# Finding the strain along [110] under uniaxial stress at which Ba2ZrTiO6 (P4/mmm) reaches a target uniaxial stress

In this section I look for the strain along [110] under uniaxial stress that brings the uniaxial stress of Ba2ZrTiO6 (P4/mmm) to -5.68 GPa, within 0.50 GPa, with calculations done in VASP at the LDA level. Only the settings -2, -1, +1 and +2 % were available for the runs.

A first run was made at +2 % and gave 5.24 GPa. Physics gives a clear hint here: more stretching needs more tensile stress. With the value too high, the next setting to try was -1 %, and it produced -2.74 GPa. From a linear estimate based on the last two runs, the target should be reached at about -2.1 %. Running at the nearest available setting, -2 %, gives -5.58 GPa. This value is sufficiently close to the target, and so no further runs were needed.